## Finding a chosen minimum direct gap among crystals that contain antimony

Which of these 9 crystals that contain antimony has a minimum direct gap of 2.7 eV, within 0.1 eV? The minimum direct gap is calculated with PBE+D3(BJ) in VASP, one candidate at a time.

The table below lists the mean nearest-neighbour distance of each candidate, taken from earlier calculations.

```
candidate	structure	mean nearest-neighbour distance (Å)
NaSbBr2Cl2	Pm	2.73
TaSbBr8	P2/m	2.56
Bi3SbTe5Se	Pm	3.01
AuSbAsBr	R3m	2.55
BiSbTeSe2	R-3m	2.91
BSbN2	R3	1.61
ScSbTe2Se	P2_1/m	2.78
Cd2SbPS6	Cm	2.30
BSb	zinc blende	2.26
```

The choice here is guided by earlier results for crystals that contain antimony, where a larger mean nearest-neighbour distance has mostly come with a smaller minimum direct gap.

First up is TaSbBr8, with a result of 0.4 eV. That is too low, so the next candidate has a smaller mean nearest-neighbour distance: BSb, with 2.26 Å. It gives 2.7 eV. That is close enough to 2.7 eV, which makes this the crystal the search was after.